Which biaxial strain in the (0001) plane gives KZnP (P6_3/mmc) a density of 2.844 g/cm³? We accept any result within 0.007 g/cm³. To find out, we run revPBE calculations in VASP. Keep in mind that only a few settings are available. They are -1, 0, +1 and +2 %.

Our starting point is 0 %. There the calculation gives 2.888 g/cm³. The current value is too high. Here the physics helps, since stretching a crystal usually lowers its density. The next setting is therefore +1 %. It gives 2.839 g/cm³. This value lies within the tolerance. The search ends after two runs. One last step is an interpolation between the runs. By that estimate, exactly 2.844 g/cm³ lies at about +0.90 %.